To find the crystal among 11 crystals that contain phosphorus whose volume per atom is 30.329 Å³, within 0.600 Å³, the candidates were calculated one by one with Quantum ESPRESSO 7.5 at the PBE level. The following table gives the mean atomic mass of each candidate, which was known before the search.

| candidate | mean atomic mass (u) |
|---|---|
| AlGaIn2P4 (Pmm2) | 56.28 |
| AgPS3 (C2/m) | 47.00 |
| CdP2O6 (C2/c) | 30.04 |
| Al4As3P (Amm2) | 45.46 |
| In4AsP3 (Cm) | 78.39 |
| Al2GaAs2P (P3m1) | 50.75 |
| In3SbAsP (P3m1) | 95.35 |
| Al2Sb4As3P3 (P3m1) | 71.56 |
| AlSb2AsP2 (P3m1) | 67.90 |
| ScGa2B3P6 (P3m1) | 33.56 |
| Zr2Co2SbP (R3m) | 75.51 |

The choice of candidates was guided by earlier results for crystals that contain phosphorus, which show that those with a higher mean atomic mass mostly have a larger volume per atom as well. The search begins with Zr2Co2SbP, for which the calculation gives 17.178 Å³. Since the result is too low, I chose a crystal with a higher mean atomic mass next, namely In3SbAsP (95.35 u), and it gives 30.673 Å³. This meets the target: In3SbAsP gives 30.673 Å³, after two runs in total.